For SiC (zinc blende), the question is which thickness of a hydrogen-capped film with (110) faces brings the band gap to 1.9 eV, within 0.1 eV. Runs with r2SCAN in GPAW settle it. The crystal structures had been relaxed beforehand with another method, PBE. We are restricted to the settings 6.2, 10.8, 15.5 and 20.1 Å, since these are the only ones for which calculations can be run.

A first calculation at 6.2 Å yields 2.9 eV. A value that is too high at the very edge of the range leaves only one side to search. Of the settings on that side, 10.8 Å comes next. It gives 2.2 eV. Continuing in the same direction to 15.5 Å, since the last step fell short, we find 2.1 eV. This is closer, but not yet close enough. Going further in the same direction, to 20.1 Å, we obtain 1.9 eV. With this result inside the tolerance, the search is complete. It took four runs.